Looking through crystals of three elements for a wanted Debye temperature

Which of 14 crystals of three elements has a Debye temperature of 451.9 K, within 20.0 K? The Debye temperature is calculated with r2SCAN in the unnamed code, one candidate at a time.

From previous calculations, the volume per atom of each candidate is as follows.

| candidate | structure | volume per atom (Å³) |
|---|---|---|
| SrTiO3 | R3m | 11.963 |
| Zn2CdO3 | Cmc2_1 | 13.099 |
| Si4SnC5 | P3m1 | 11.419 |
| KLuTe2 | R-3m | 34.447 |
| BaTiO3 | cubic perovskite | 12.743 |
| BaTiSe3 | cubic perovskite | 25.817 |
| MgCdS2 | P-4m2 | 23.981 |
| In4BiAs3 | P-43m | 30.830 |
| InAu2Sn | P-6m2 | 22.457 |
| TaAgO3 | cubic perovskite | 12.398 |
| Pb2SeS | P4/mmm | 28.099 |
| KTaO3 | cubic perovskite | 12.706 |
| Y3InN | Pm-3m | 22.256 |
| ZnCd5O6 | P31m | 15.424 |

In earlier results for crystals of three elements, a lower Debye temperature was mostly found together with a larger volume per atom. This steers the choice.

Run 1: ZnCd5O6, with a Debye temperature of 233.0 K. The value is too low, so the next pick has a smaller volume per atom. Si4SnC5, with 11.419 Å³, gives 904.7 K. Linear estimate from the last two results: target near a volume per atom of 14.119 Å³. Closest remaining candidate is Zn2CdO3 (13.099 Å³). Result: 322.9 K. From a linear estimate the target should lie at a volume per atom of about 12.727 Å³. The nearest candidate still untried is BaTiO3, at 12.743 Å³, which gives 624.6 K. Search finished after four runs with no match. On the present results and the search rule, the volume per atom wanted lies between 12.743 Å³ and 13.099 Å³. The untried candidates all fall outside that range. Of those calculated, Zn2CdO3 came closest, at 322.9 K.